Finding the biaxial strain in the (100) plane at which RuWO5 (Amm2) reaches the wanted mean nearest-neighbour distance

We look for the biaxial strain in the (100) plane at which RuWO5 (Amm2) has a mean nearest-neighbour distance of 1.9092 Å, within 0.0010 Å. All runs use PET-OMat-S in UPET. Calculations can be run at -1.5, -0.75, 0, +0.75 and +1.5 % and at no other settings.

The first result, at -0.75 %, is 1.8976 Å.
The value so far is too low. Since stretching a crystal usually moves its atoms apart, the next run used 0 %, which gave 1.9034 Å.
A straight line through the last two runs reaches the target at about +0.75 %. The nearest available setting, +0.75 %, gives 1.9091 Å.
That lies within tolerance of the target of 1.9092 Å. The search ends after three runs.